## Searching ruthenium vacancies in crystals that contain ruthenium for a given defect formation energy

This search looks for a crystal with a defect formation energy of 0.82 eV, within 0.10 eV, among 10 ruthenium vacancies in crystals that contain ruthenium. The defect formation energy is calculated with PBEsol in the unnamed code, one candidate at a time. Earlier calculations give the maximum shift of a host atom for every candidate. They are listed below.

| candidate | crystal structure | defect | max. shift of a host atom (Å) |
|---|---|---|---|
| Ru7Mo | Cmm2 | Ru vacancy (site 4 of 4), cell of 31 atoms | 0.04 |
| BaRuO3 | P6_3/mmc | Ru vacancy, cell of 39 atoms | 0.40 |
| RuMo | WC type | Ru vacancy, +1.2% biaxial strain in the (0001) plane, cell of 35 atoms | 0.06 |
| RuW | WC type | Ru vacancy, cell of 35 atoms | 0.05 |
| Ru | hcp | Ru vacancy, cell of 35 atoms | 0.02 |
| PtRu3 | Imm2 | Ru vacancy (next to 3 Pt and 9 Ru), cell of 35 atoms | 0.05 |
| RuSi | CsCl type | Ru vacancy, cell of 31 atoms | 0.11 |
| Nb3Ru | P4/mmm | Ru vacancy, cell of 31 atoms | 0.05 |
| RhRu11 | Amm2 | Ru vacancy (site 7 of 8), cell of 35 atoms | 0.03 |
| Al7AgPt5Ru2 | R3m | Ru vacancy (site 1 of 2), cell of 44 atoms | 0.46 |

For ruthenium vacancies in crystals that contain ruthenium, earlier results show a trend. Where the maximum shift of a host atom is larger, the defect formation energy is mostly lower. The choice of candidates follows this trend.

The Ru vacancy in RhRu11 is calculated first. It gives 3.01 eV.

The result lies above the target. The search moves to a larger maximum shift of a host atom. The next candidate is the Ru vacancy in BaRuO3, with 0.40 Å. It yields 1.85 eV.

Since the value is too high, the next crystal needs a larger maximum shift of a host atom. The Ru vacancy in Al7AgPt5Ru2 has a maximum shift of a host atom of 0.46 Å. Its calculated value is 0.69 eV.

No crystal meeting the target of 0.82 eV was found. The search rule and the computed results narrow the maximum shift of a host atom to the range from 0.40 Å to 0.46 Å. None of the candidates not yet computed lies within that range. The closest computed value was 0.69 eV, for the Ru vacancy in Al7AgPt5Ru2.